# Finding the pressure at which Si3Sn (P3m1) reaches a target lattice parameter c

The aim was to find the pressure that brings the lattice parameter c of Si3Sn (P3m1) to 27.080 Å, within a tolerance of 0.020 Å, on the basis of GFN1-xTB calculations carried out in tblite 0.8.0. Runs can be carried out only at 0, 1.5, 3 and 6 GPa, with no intermediate settings.

The first run, at 3 GPa, gives 27.232 Å. With the current value too high, the choice of the next setting follows from the fact that pressure usually shortens the lattice parameters. Accordingly, 6 GPa is calculated next and yields 27.091 Å. Since this is within the tolerance, the search is complete after two runs.